### Finding the share of As replaced by P that gives Al2SbAs (P3m1) a set density

The task was to find the share of As replaced by P that brought the density of Al2SbAs (P3m1) to 3.98 g/cm³, within 0.03 g/cm³. Calculations were done with SevenNet-0+D3(BJ) in SevenNet 0.13.0. Runs were possible only at 0, 33.3, 66.7 and 100 %.

Starting at 0 %, we obtained 4.05 g/cm³. With the first run at one end of the range and its value too high, the remaining settings all lay on one side. We ran 33.3 % next and obtained 3.89 g/cm³. Between the neighbouring settings 0 % and 33.3 % the result passed the target of 3.98 g/cm³, but both values were outside the tolerance. We therefore recorded 0 %, whose value of 4.05 g/cm³ was closest, and noted that a straight line between the two results reached the target at about 15 %.